One candidate at a time, AM05 calculations in VASP give the minimum optical phonon frequency of 16 crystals that contain aluminium, until one reaches 37.4 cm⁻¹ within 4.0 cm⁻¹.

The table lists the volume per atom of every candidate, taken from earlier calculations.

| candidate | structure | volume per atom (Å³) |
|---|---|---|
| Al2GeC | P6_3/mmc | 13.086 |
| Al4SbP3 | P-43m | 22.512 |
| TiAlCuIr | F-43m | 13.731 |
| Sc3AlN4 | Pmmm | 10.542 |
| AlAgTe2 | P3m1 | 26.251 |
| TiAlCuPt | F-43m | 14.071 |
| TiAlWMo | F-43m | 15.242 |
| Al2PN | P3m1 | 14.945 |
| ScAlN2 | P3m1 | 12.275 |
| Al2Ru | Fddd | 13.677 |
| Al3SbAs2 | I-4m2 | 25.044 |
| GaAlAs2 | P3m1 | 22.889 |
| AlCuTe2 | P3m1 | 27.268 |
| TiAlNiCu | F-43m | 12.763 |
| Al3Ru2 | P-3m1 | 15.205 |
| Al3Co | Cu3Au type | 13.303 |

The choice of candidate follows a pattern seen earlier for crystals that contain aluminium. Where the volume per atom is larger, the minimum optical phonon frequency is mostly lower.

Starting with TiAlWMo, we obtain a minimum optical phonon frequency of 133.6 cm⁻¹.

Too high. The next candidate should have a larger volume per atom, so we take AlCuTe2 (27.268 Å³). Its result is 35.0 cm⁻¹.

That settles the search: this crystal is the one wanted.